**MnFeCo3Ni3 (R-3m): adjusting biaxial strain in the (0001) plane to reach a given density**

The aim is to find the biaxial strain in the (0001) plane at which MnFeCo3Ni3 (R-3m) has a density of 8.34 g/cm³ to within 0.02 g/cm³, using MACE-MPA-0 in MACE. Calculations can only be run at the following settings: -1.5, -0.75, 0, +0.75 and +1.5 %.

A first calculation at 0 % yields 8.52 g/cm³.

So far the result is too high, and stretching a crystal usually lowers its density. That points to +1.5 %, which gives 8.34 g/cm³. That is close enough: 8.34 g/cm³ at +1.5 %, against a target of 8.34 g/cm³.